Using LDA in VASP 6.6.1, I searched for the strain along [001] under uniaxial stress that brings the transverse strain of ZrO2 (P2_1/c) to 0.348 %, within 0.040 %. The available settings are -2, -1, +1 and +2 %. No runs are possible between or beyond these values.

At -1 %, the first run gave 0.177 %. The value so far is too low. Since a crystal that is stretched in one direction usually shrinks across it, I moved to -2 %, which gave 0.341 %. Since this lies within the tolerance, no further runs were needed. The search took two runs in total.